## Finding the biaxial strain in the (001) plane at which Sr2ZrSnO6 (P4/m) reaches a target band gap

Exercise: at which biaxial strain in the (001) plane does the band gap of Sr2ZrSnO6 (P4/m) reach 3.27 eV, within 0.02 eV? Calculations with PBEsol in GPAW 26.7.0 answer this. We may compute the crystal at -1, 0, +1 and +2 % and at no other setting.

Run 1, at 0 %, gives 3.40 eV.

This is too high, and one run cannot show which way to go, so a second run is made at +1 %. It gives 3.28 eV.

Close enough to 3.27 eV, within the tolerance. Done.